Among 12 crystals that contain zirconium, one with a band gap of 1.879 eV, within 0.100 eV, is sought. Each candidate gets its own PBEsol calculation in the unnamed code. Known formation energy of the candidates, taken from earlier calculations:

| candidate | formation energy (eV/atom) |
|---|---|
| ZrSnO4 (Pmma) | −2.59 |
| ZrHf3In4N8 (I4mm) | −0.78 |
| ThZrTiO6 (Cm) | −3.49 |
| Zr4TiSn3O16 (Pmm2) | −2.75 |
| ZrTiN2 (C2) | −1.87 |
| ZrCrMoN3 (Imm2) | −0.79 |
| Zr4Ti3SnO16 (Pmm2) | −3.06 |
| Zr3O (P6_322) | −1.47 |
| Ba2ZrSnO6 (P4/mmm) | −2.86 |
| BaSrZr2O6 (R3m) | −3.35 |
| ZrHf3O8 (Cmmm) | −3.49 |
| Zr3HfIn4N8 (I4mm) | −0.80 |

For crystals that contain zirconium, earlier calculations found a smaller band gap mostly where the formation energy is higher. The next candidate is picked on that basis.

The first candidate is ThZrTiO6. Its band gap comes out as 3.280 eV.

Since the value is too high, ZrSnO4 is tried next for its higher formation energy of −2.59 eV/atom. It gives 1.750 eV.

A straight line through the last two results puts the target at a formation energy of about −2.67 eV/atom. Of those left, Zr4TiSn3O16 comes nearest (−2.75 eV/atom) and gives 1.875 eV.

The search ends here, with this crystal as the answer.